## Adjusting the share of In replaced by Ga to obtain a target shear modulus for InSb (zinc blende)

Calculations with PET-OMat-S in UPET were used to establish the share of In replaced by Ga at which InSb (zinc blende) attained a shear modulus of 25 GPa, with a tolerance of 1 GPa. The grid of settings comprised 0, 25, 50, 75 and 100 % only.

The search began at 0 %, where the value was 16 GPa.

A value that was too low came from the first run, which used an extreme setting. The remaining settings all lay on one side, so 25 % was taken next, with a result of 19 GPa.

A linear estimate from the last two runs placed the target near 75 %, so the next run was made at 75 %, the closest available setting. It gave 25 GPa.

This agreed with the target of 25 GPa within the tolerance, and no more runs were needed after three runs.